### The hunt through sheets that contain bismuth for a given effective hole mass

Which of 15 sheets that contain bismuth has an effective hole mass of 0.283 mₑ, within 0.030 mₑ? To find out, the effective hole mass is calculated with rev-vdW-DF2 in VASP, one candidate at a time.

Earlier calculations give the minimum direct gap of each candidate, as listed below.

```json
[
  {"candidate": "ZnBi2Te4", "form": "2 layers", "minimum direct gap (eV)": 0.5},
  {"candidate": "SnBiSbTe4", "form": "2 layers", "minimum direct gap (eV)": 0.4},
  {"candidate": "BiSb5Te7Se2", "form": "single layer", "minimum direct gap (eV)": 0.9},
  {"candidate": "BiIO", "form": "single layer", "minimum direct gap (eV)": 1.9},
  {"candidate": "GeBi2Te4", "form": "2 layers", "minimum direct gap (eV)": 0.6},
  {"candidate": "BiSb3Te6", "form": "2 layers", "minimum direct gap (eV)": 0.5},
  {"candidate": "AgBiP2Se6", "form": "single layer", "minimum direct gap (eV)": 1.4},
  {"candidate": "Bi2Te3", "form": "3 layers", "minimum direct gap (eV)": 0.5},
  {"candidate": "ScGeBiTe4", "form": "single layer", "minimum direct gap (eV)": 0.9},
  {"candidate": "BiTeCl", "form": "2 layers", "minimum direct gap (eV)": 1.0},
  {"candidate": "NbSn2BiO6", "form": "2 layers", "minimum direct gap (eV)": 2.4},
  {"candidate": "GeSnBi4Te8", "form": "2 layers", "minimum direct gap (eV)": 0.6},
  {"candidate": "BiSbTeSe2", "form": "single layer", "minimum direct gap (eV)": 1.2},
  {"candidate": "BiSb5Te9", "form": "single layer", "minimum direct gap (eV)": 1.0},
  {"candidate": "Sn2BiSb3Te8", "form": "2 layers", "minimum direct gap (eV)": 0.4}
]
```

A pattern from earlier results for sheets that contain bismuth helps here: those whose minimum direct gap is larger mostly have an effective hole mass that is larger.

1. The search starts with BiSb3Te6, whose effective hole mass turns out to be 0.221 mₑ.
2. The result lies below the target. We move to a crystal with a larger minimum direct gap, GeBi2Te4 (0.6 eV), and get 0.272 mₑ.

That is close enough to the target to end the search, after two runs, with this crystal.